## Finding the share of Li replaced by Ag that gives LiCl (rock salt) a desired maximum zone-centre vibration frequency

Calculations with PBEsol in VASP 6.6.1 are used to determine the share of Li replaced by Ag at which LiCl (rock salt) reaches a maximum zone-centre vibration frequency of 210 cm⁻¹, allowing a deviation of 3 cm⁻¹. Calculations are available only at 0, 25, 50, 75 and 100 %, so the answer can be given only in terms of these settings.

The search begins at 100 %, where the calculation yields 191 cm⁻¹. The opening run used a setting at the limit of the range, and its value turned out to be too low. This left only one side of the range open, so the search moved on to 75 %, where the value was 198 cm⁻¹. From a straight line through the last two results, the target should be reached at about 32 %, and the run at the nearest available setting, 25 %, yields 232 cm⁻¹. A linear estimate based on the last two runs puts the target near 57 %. Since the closest setting available is 50 %, the run is made there, with a result of 212 cm⁻¹. This falls within the tolerance around the target of 210 cm⁻¹, so the search closes after four runs.